Which of 11 crystals of three elements has a volume per atom of 13.1 Å³, within 0.6 Å³? To answer this, the volume per atom was calculated for one candidate at a time with LDA in VASP 6.6.1.

Already available for all candidates is the mean atomic mass, as listed here.

```
candidate         structure  mean atomic mass (u)
SrNbO3     cubic perovskite                    46
KCrF3      cubic perovskite                    30
CdSiN2                P-4m2                    42
CdSnAs2               I-42d                    95
BiBrO                P4/nmm                   102
Cs2GeCl              P4/mmm                    93
Sr2SeS                 R-3m                    72
K2TaCl6               Fm-3m                    52
In5AgSe8              P-42m                    94
CdGeAs2               P-4m2                    84
Cs3BiF6               Fm-3m                    72
```

Among crystals of three elements, a higher mean atomic mass has mostly gone with a larger volume per atom in earlier results, and the choice of candidates follows this trend. Calculation starts with Sr2SeS, which gives 27.3 Å³. The value lies above the target. The search therefore moves to KCrF3, whose mean atomic mass of 30 u is lower, and obtains 13.2 Å³. The search thus ends with this crystal, which meets the target within the tolerance.